## Adjusting pressure to set the shortest interatomic distance of MgTe (wurtzite)

Target: shortest interatomic distance of MgTe (wurtzite) equal to 2.607 Å, tolerance 0.020 Å. Variable: pressure. Method: PBE. Program: the unnamed code. Runs are available only at the following settings: 0, 4.2, 9, 18, 30, 45 and 60 GPa.

The initial calculation at 0 GPa yields 2.818 Å.

Because pressure usually brings the atoms closer together, and the value obtained so far is too high, the search moves to 9 GPa. This run gives 2.651 Å.

The change was in the right direction but too small. Continuing to 30 GPa gives 2.512 Å.

The last two results, joined by a straight line, put the target near 15.6 GPa. The run is made at 18 GPa, the closest available setting, and gives 2.595 Å.

This meets the target: at 18 GPa the value is 2.595 Å. The search used four runs.